## Searching among crystals of four elements for a chosen effective hole mass

Here the search runs over 9 crystals of four elements: the aim is an effective hole mass of 0.458 mₑ, within 0.060 mₑ, and each candidate is calculated on its own with r2SCAN in VASP. Before any of these values were calculated, the structures were relaxed using rev-vdW-DF2.

Earlier calculations already give the minimum direct gap of each candidate, as the table below shows.

```json
[
  {"candidate": "GeBi2Sb2S7 (P3m1)", "minimum direct gap (eV)": 0.7},
  {"candidate": "Sn4TeSeS2 (Pm)", "minimum direct gap (eV)": 1.0},
  {"candidate": "Ge4TeSe2S (Pm)", "minimum direct gap (eV)": 0.8},
  {"candidate": "SnBiSbTe4 (R3m)", "minimum direct gap (eV)": 0.4},
  {"candidate": "VReW2S8 (Imm2)", "minimum direct gap (eV)": 1.2},
  {"candidate": "W2Mo2Te7S (Pm)", "minimum direct gap (eV)": 0.9},
  {"candidate": "GaBiTeSe2 (Cm)", "minimum direct gap (eV)": 0.9},
  {"candidate": "Mo4Te6SeS (Pm)", "minimum direct gap (eV)": 0.9},
  {"candidate": "Al2GaBN4 (Pmm2)", "minimum direct gap (eV)": 2.6}
]
```

Previous results for crystals of four elements suggest a useful rule: where the minimum direct gap is larger, the effective hole mass is mostly larger too. The search makes use of this.

Beginning with Mo4Te6SeS, we obtain an effective hole mass of 1.788 mₑ. To bring the value down, the next choice has a smaller minimum direct gap: SnBiSbTe4, at 0.4 eV, giving 0.070 mₑ. A linear estimate from the two latest results places the target at about 0.5 eV in minimum direct gap. GeBi2Sb2S7, at 0.7 eV, is the closest remaining candidate, giving 0.361 mₑ. From the last two results, the linear estimate is a minimum direct gap of about 0.8 eV. Ge4TeSe2S comes nearest among those not yet tried, with 0.8 eV, and gives 0.491 mₑ. This crystal is the one the search set out to find.